This record addresses the following question: at which pressure does the lattice parameter a of Si (diamond) reach 5.3769 Å, within 0.0030 Å? The answer is determined by calculations with PBEsol in Quantum ESPRESSO 7.5. The search is restricted to the computed settings, namely 0, 1, 2 and 3 GPa.

The search begins at 0 GPa, where the result is 5.4312 Å.

As pressure usually shortens the lattice parameters, and the value obtained so far was too high, the search continued with 2 GPa. The result was 5.3943 Å.

On a straight line through the last two results, the target lies at approximately 2.9 GPa. At 3 GPa, the closest available setting, the value is 5.3770 Å.

This is within the tolerance, and the search ends here.